For Sc2GeTe2Se2 (I-4m2), the biaxial strain in the (001) plane is changed until the band gap is 0.496 eV, within 0.020 eV. All runs are done with mBJ in VASP. These calculations start from structures relaxed with a different method, r2SCAN. Only the values -2, -1, 0, +1 and +2 % can be sampled in the calculations.

The first run, at 0 %, gives 0.674 eV.

The value is too high. With one run, the direction is not yet known. A second run at +2 % gives 0.813 eV.

From a straight line through the last two points, the target lies at about -2.6 %. The run at -2 % gives 0.508 eV.

This result lies close enough to the target of 0.496 eV. The search stops after three runs.